Screening of crystals of three elements by maximum zone-centre phonon frequency without LO shift

Among 12 crystals of three elements, a crystal with a maximum zone-centre phonon frequency without LO shift of 704 cm⁻¹, to within 20 cm⁻¹, was sought. Candidates were calculated one after another with MACE-MPA-0, using MACE.

The mean atomic mass of each candidate was already known and is listed in the following table.

| candidate | structure | mean atomic mass (u) |
|---|---|---|
| Ga4InP5 | I-4 | 54.9 |
| GeSn2Pb3 | Cm | 155.3 |
| CdGeN2 | R3m | 53.3 |
| ZnSnCl6 | R-3 | 49.6 |
| Ni3Cu2Sn2 | C2/m | 77.2 |
| CaYMg4 | F-43m | 37.7 |
| GaInSe3 | R32 | 84.3 |
| CaPbO2 | P-6m2 | 69.8 |
| LiLaIn6 | P4/mmm | 104.3 |
| MnFeB2 | Pmn2_1 | 33.1 |
| Al2SbAs | R3m | 62.7 |
| TaMnP2 | P-3m1 | 74.5 |

In earlier results for crystals of three elements, crystals whose mean atomic mass was higher mostly had a lower maximum zone-centre phonon frequency without LO shift. Candidates were chosen with this in mind.

1. The search began with CaYMg4, which gave a maximum zone-centre phonon frequency without LO shift of 290 cm⁻¹.
2. Being too low, the result led to the choice of MnFeB2, a crystal with a lower mean atomic mass of 33.1 u, which yielded 710 cm⁻¹.

This result identified the crystal that had been sought, after two runs.